Locating the biaxial strain in the (001) plane at which GeSnN2 (Ima2) attains a given mean nearest-neighbour distance

The aim was to find the biaxial strain in the (001) plane for which GeSnN2 (Ima2) has a mean nearest-neighbour distance of 1.9767 Å, to a tolerance of 0.0005 Å. Calculations were carried out with vdW-DF-C09 in SIESTA. Runs are available at -2.25, -1.5, -0.75 and 0 % and at no other settings.

The first calculation, at 0 %, gave 1.9834 Å.

The current result was too high, and given that stretching a crystal usually moves its atoms apart, the appropriate next setting was −1.5 %. This run returned 1.9770 Å. With this value inside the tolerance, the search was concluded.